Problem: which of 9 crystals that contain tin has a maximum zone-centre phonon frequency without LO shift of 652.3 cm⁻¹, within 10.0 cm⁻¹? The maximum zone-centre phonon frequency without LO shift is calculated with PET-OMat-S in UPET, one candidate at a time. The following table lists the mean atomic mass of the candidates, which is known beforehand.

| candidate | mean atomic mass (u) |
|---|---|
| Ge3Sn (P-4m2) | 84 |
| CuAgSn2 (P-6m2) | 102 |
| CuAu2Sn (Heusler) | 144 |
| In2CuSn (P4/mmm) | 103 |
| NbSn2B (R3m) | 85 |
| Ge7Sn (P3m1) | 78 |
| CoAuSn2 (R3) | 123 |
| BeAg2SnSe4 (I-4) | 82 |
| MgScGaSnN4 (Pm) | 39 |

Among crystals that contain tin, a higher mean atomic mass has mostly gone with a lower maximum zone-centre phonon frequency without LO shift in earlier results. The search uses this as a guide. First candidate: CuAu2Sn, with 113.3 cm⁻¹. The value is below the target. The next candidate, Ge7Sn, has a lower mean atomic mass of 78 u and yields 266.2 cm⁻¹. Too low, so a lower mean atomic mass is chosen: MgScGaSnN4, at 39 u. Result: 649.2 cm⁻¹. This crystal meets the target 652.3 cm⁻¹ within the tolerance, so it is the one sought. The search ends after three runs.